## Finding the strain along [11-20] under uniaxial stress that gives NbWSeS3 (P3m1) a chosen uniaxial stress

For NbWSeS3 (P3m1), we search for the strain along [11-20] under uniaxial stress that brings the uniaxial stress to -4.032 GPa, allowing a deviation of 0.400 GPa. All runs use PBE+D3(BJ) in the unnamed code. Only the following settings are available for runs: -2, -1, +1 and +2 %.

A first calculation at +1 % yields 1.776 GPa.

Because more stretching needs more tensile stress, a result that is too high points toward -2 %. Running at -2 %, we obtain -4.061 GPa.

We have reached the target of -4.032 GPa within the tolerance, which ends the search.